**A target c-axis phonon-limited hole mobility at 300 K among crystals that contain calcium**

The question: which of 12 crystals that contain calcium has a c-axis phonon-limited hole mobility at 300 K of 110.8 cm²/(V s), within 2.0 cm²/(V s)? The c-axis phonon-limited hole mobility at 300 K is calculated with r2SCAN in VASP, for one candidate at a time. The mobility also draws on other calculations: HSE06 bands from VASP, and GGA electron–phonon couplings from Quantum ESPRESSO.

Each candidate's band gap is already known from earlier work. Here they are.

| candidate | structure | band gap (eV) |
|---|---|---|
| Ca3SeS2 | P-3m1 | 2.575 |
| Ca2SeS | P4/mmm | 2.662 |
| SrCa2As2 | P-3m1 | 1.897 |
| Ca2TeS | R-3m | 1.768 |
| Ca2SeS | R-3m | 2.564 |
| SrCa2Te3 | P-3m1 | 2.005 |
| Ca2TeSe | R-3m | 1.960 |
| CaHfN2 | R-3m | 0.909 |
| SrCa2Se3 | P-3m1 | 2.540 |
| SrCa2P2 | P-3m1 | 1.980 |
| CaAl2C2 | P-3m1 | 1.112 |
| SrCaTe2 | R-3m | 2.039 |

We use a rule from earlier results for crystals that contain calcium. A larger band gap usually comes with a lower c-axis phonon-limited hole mobility at 300 K. This guides the choice.

1. We begin with SrCa2As2. It gives 39.8 cm²/(V s).
2. This is below the target. Next comes CaHfN2, whose band gap is smaller: 0.909 eV. It gives 112.2 cm²/(V s).

This crystal meets the target of 110.8 cm²/(V s). The search is complete.